## Determination of the biaxial strain in the (111) plane at which CdSe (zinc blende) attains a target in-plane stress

For CdSe (zinc blende), the biaxial strain in the (111) plane giving an in-plane stress of 1.3 GPa, with a tolerance of 0.1 GPa, was searched for. The calculations were carried out at the PBEsol level using VASP 6.6.1. Calculations can be performed only at the following settings: -1.5, -0.75, +0.75 and +1.5 %.

The search was started at -1.5 %. The result was -1.3 GPa. So far the result is too low. It is known that more stretching needs more tensile stress. Accordingly, +0.75 % is chosen as the next setting, and 0.6 GPa is obtained. Drawing a straight line through the last two points yields about +1.58 % for the target. The next run was therefore performed at +1.5 %, giving 1.3 GPa. The target of 1.3 GPa is thus met within the tolerance, and the search is ended after three runs.